## Search over biaxial strain in the (110) plane for a target volume per atom in YNi2B2C (I4/mmm)

Our aim was to locate the biaxial strain in the (110) plane at which YNi2B2C (I4/mmm) has a volume per atom of 11.02 Å³, allowing a deviation of 0.03 Å³, and we did this through a series of PBEsol calculations in GPAW 26.7.0. Only the settings -1.5, 0, +1.5 and +3 % were available for runs, and no values between them have been computed.

We began at 0 % and obtained 10.56 Å³. Since stretching a crystal usually gives it more volume, and the value found so far was too low, the search shifted to +1.5 %, where the result was 10.78 Å³. Drawing a straight line through the two most recent results puts the target near +3.1 %. We therefore chose +3 %, which is as close as the settings allow, and found 11.02 Å³. That is close enough to the target of 11.02 Å³, and no further runs were needed.